Searching crystals that contain silicon for a chosen effective electron mass

In this example we search 15 crystals that contain silicon for one with an effective electron mass of 0.458 mₑ, within 0.010 mₑ. Each candidate's effective electron mass is calculated in turn with LDA in GPAW. Earlier calculations give the band gap for every candidate, as shown here.

```
candidate	band gap (eV)
ZrSiC2 (P6_3mc)	0.8
Ca4SiIBr3 (P-43m)	0.4
Si7PbC8 (F-43m)	1.5
SiGeSn2O8 (Cmm2)	1.8
SiGe (wurtzite)	0.3
In2SiGeO7 (Cm)	2.6
Zn2SiGeN4 (P2_1)	2.9
SiGe2SnO8 (Cmm2)	2.0
ZrSiO4 (Pmmn)	2.5
Si7SnC8 (F-43m)	1.4
Ca4SiI4 (P-43m)	0.5
SiC (zinc blende)	1.3
SrAlSiH (P3m1)	0.4
ZnCu2SiSe4 (I-42m)	0.4
Zr2SiN4 (Pm)	1.9
```

For crystals that contain silicon, earlier results suggest that the effective electron mass is mostly larger where the band gap is larger. This is our guide in choosing the next candidate. We start with Ca4SiIBr3, whose effective electron mass comes out as 0.152 mₑ. Too low. Following the rule of thumb, we move to a larger band gap and try Zr2SiN4 (1.9 eV), which gives 0.939 mₑ. If we draw a straight line through the last two results, the target falls at a band gap of roughly 1.0 eV. The closest remaining candidate is ZrSiC2 (0.8 eV), which gives 0.452 mₑ. That is close enough to the target of 0.458 mₑ, so the search ends with this crystal.